The minimum direct gap of 9 crystals that contain zinc is to be calculated with PBE in GPAW, one candidate at a time, until one meets 2.18 eV within 0.10 eV.

The table below gives the mean nearest-neighbour distance of each candidate, taken from earlier calculations.

<table>
<tr><th>candidate</th><th>structure</th><th>mean nearest-neighbour distance (Å)</th></tr>
<tr><td>ZnAl2O4</td><td>spinel</td><td>1.94</td></tr>
<tr><td>ZnCd2S3</td><td>Imm2</td><td>2.43</td></tr>
<tr><td>ZrZnTl2S4</td><td>C2/m</td><td>2.65</td></tr>
<tr><td>Zn2GeO3</td><td>P3m1</td><td>2.02</td></tr>
<tr><td>ZnAl2Se4</td><td>I-4</td><td>2.44</td></tr>
<tr><td>CaZn3O4</td><td>Amm2</td><td>2.01</td></tr>
<tr><td>MgZn3S4</td><td>P-43m</td><td>2.38</td></tr>
<tr><td>MgZnF4</td><td>Cmmm</td><td>2.03</td></tr>
<tr><td>MgZn5Cd2Te8</td><td>P3m1</td><td>2.71</td></tr>
</table>

Previous results for crystals that contain zinc suggest that their minimum direct gap mostly falls as the mean nearest-neighbour distance rises, being smaller where the mean nearest-neighbour distance is larger. This relation guided which candidates were tried.

We begin with MgZn5Cd2Te8, which gives 0.88 eV.

With the result too low, the search moves to ZnAl2Se4, whose mean nearest-neighbour distance of 2.44 Å is smaller, and obtains 2.15 eV.

Since this result lies within the tolerance, the crystal is the one sought, and no further candidates were needed.